At what share of Cl replaced by Br does Cs3P2Cl9 (P-3m1) attain a band gap of 1.94 eV, to within 0.02 eV? Calculations with r2SCAN in VASP are used to answer this. Calculations are available only at the following settings: 0, 11.1, 44.4, 77.8 and 100 %.

The search begins at 77.8 %, where the result is 1.99 eV. The result lies above the target. To establish which way to proceed, the calculation is repeated at 44.4 %, with the result 2.09 eV. A linear estimate from the last two runs places the target near 95 %. The closest setting available is 100 %, which yields 1.87 eV. Although 1.94 eV lies between the results for 77.8 % and 100 %, which are adjacent among the available settings, neither result falls within the tolerance. Of the two, 77.8 % comes closest, with 1.99 eV. Interpolating linearly gives an estimate of about 87 %.

The following table summarises all runs in the sequence in which they were performed.

```
share replaced (%)	band gap (eV)
77.8	1.99
44.4	2.09
100	1.87
```